The aim is to find the strain along [010] under uniaxial stress at which the minimum direct gap of BaSnS2 (P2_1/c) reaches 2.368 eV, to within 0.010 eV. This is answered with HSE06@PBE calculations in GPAW 26.7.0. Prior to these calculations, all structures had been relaxed using r2SCAN. Only the settings -1, 0, +1 and +2 % are available for these runs.

The first run, at 0 %, gives 2.406 eV.
That is too high, but which way to go is not yet known from one run. A trial at −1 % gives 2.478 eV.
That moved away from the target, so the search turns round to +2 %, giving 2.297 eV.
Fitting a straight line to the last two results puts the target at roughly +0.8 %. The closest setting that can be used is +1 %, and it gives 2.345 eV.
Between the adjacent settings 0 % and +1 % the result crosses 2.368 eV, but neither result is within tolerance, so no available setting qualifies. The closest is +1 % (2.345 eV). Interpolating linearly between them gives an estimate of about +0.6 %.